We have 8 crystals that contain zinc and want the one with a band gap of 1.189 eV, allowing 0.100 eV. The band gap is calculated with HSE03 in VASP for one candidate at a time. The structures used here come from an earlier relaxation with PBE.

Before starting, here is the mean atomic mass of every candidate:

| candidate | structure | mean atomic mass (u) |
|---|---|---|
| ZnPbTe2 | R3m | 131.94 |
| MgHf2ZnO6 | R3 | 54.27 |
| ZnGeP2 | I-42d | 49.99 |
| ZnS | P6_3mc | 48.72 |
| MgZnSn2O6 | R3 | 42.31 |
| ZnSe | zinc blende | 72.18 |
| MgZnGe2O6 | R3 | 33.09 |
| MgZnTe2 | P-4m2 | 86.22 |

For crystals that contain zinc, a higher mean atomic mass mostly goes with a smaller band gap, according to earlier results. This helps us decide which candidate to try.

Our first run is for MgHf2ZnO6, which gives 5.778 eV. Too high. Next is ZnPbTe2, whose mean atomic mass is higher, at 131.94 u. Its result is 0.978 eV. Since we are below the target, we move to a lower mean atomic mass and try MgZnTe2, with a mean atomic mass of 86.22 u. This gives 2.148 eV. This is where the search stops without a match. Going by the results so far and the rule we used to pick candidates, the crystal we want should have a mean atomic mass between 86.22 u and 131.94 u. None of the untried candidates falls in that window. The closest we got was ZnPbTe2, with 0.978 eV.